Which of 9 films with (11-20) faces had an ionisation energy of 4.989 eV, within 0.030 eV? We calculated one candidate after another with PBEsol in VASP. The geometries used here came from an earlier relaxation with PBE. The table below lists the band gap of each candidate from earlier calculations.

\begin{tabular}{lrrr}
\hline
candidate & crystal structure & film & band gap (eV) \\
\hline
B2SbAs(11-20) & P3m1 & 7.1 Å & 0.725 \\
AlGaSbAs(11-20) & P3m1 & 4.2 Å & 1.599 \\
SiGe(11-20) & P-3m1 & 7.9 Å, H-capped & 1.353 \\
CdHgSeS(11-20) & P3m1 & 8.6 Å & 1.161 \\
Ga2SiTe(11-20) & P3m1 & 8.3 Å & 0.866 \\
Si3C(11-20) & P3m1 & 6.8 Å & 0.162 \\
Si6SnC(11-20) & R3m & 3.8 Å & 0.175 \\
SiGeSn2(11-20) & P3m1 & 6.4 Å, H-capped & 1.501 \\
Si3Ge(11-20) & R3m & 7.8 Å, H-capped & 1.112 \\
\hline
\end{tabular}

In earlier results for films with (11-20) faces, the ionisation energy was mostly higher when the band gap was larger. The candidates were chosen with this in mind.

The first candidate was CdHgSeS(11-20), with an ionisation energy of 5.783 eV. The result was above the target, so Si3C(11-20) came next, at a smaller band gap of 0.162 eV. It gave 4.713 eV. The value fell short of the target, so we moved to a larger band gap and took B2SbAs(11-20) (0.725 eV), which gave 5.008 eV. It met the target of 4.989 eV, so no further crystals were examined.